The question is at which biaxial strain in the (001) plane the volume per atom of Pd (fcc) comes to 15.320 Å³, within 0.020 Å³. The runs use PBE in CP2K. Calculations can be done at -2, -1, 0 and +1 % and at no other setting.

Run 1 is at 0 %. It gives 15.467 Å³. Result so far: too high. From physics, stretching a crystal usually gives it more volume. The search therefore continues with -1 %, which gives 15.379 Å³. A straight line through the last two runs reaches the target at about -1.7 %. The nearest available setting is -2 %. It gives 15.287 Å³. Between -2 % and -1 % there is no further setting. The target 15.320 Å³ lies between their results. Neither is within the tolerance. We report -2 % as the closest, with 15.287 Å³. A straight line through the two results gives about -1.6 %.